Ionisation energy of Al2O3 (C2/m) as a function of thickness of a film with (100) faces

The question is at which thickness of a film with (100) faces the ionisation energy of Al2O3 (C2/m) reaches 6.978 eV, within 0.010 eV. I answered it with PBE calculations in VASP. Before these calculations, the structures were relaxed with PBEsol. The runs are limited to 5.7, 11.5, 17.2 and 22.9 Å.

I started at 22.9 Å. That gives 6.761 eV.

Since the first run already used a setting at the end of the range, there was nowhere to go but back. Its value had been too low. I moved to 17.2 Å. That run gives 6.809 eV.

The last step helped, but not enough. 5.7 Å, further along, gives 6.981 eV.

That is close enough to the target of 6.978 eV, and I stopped there.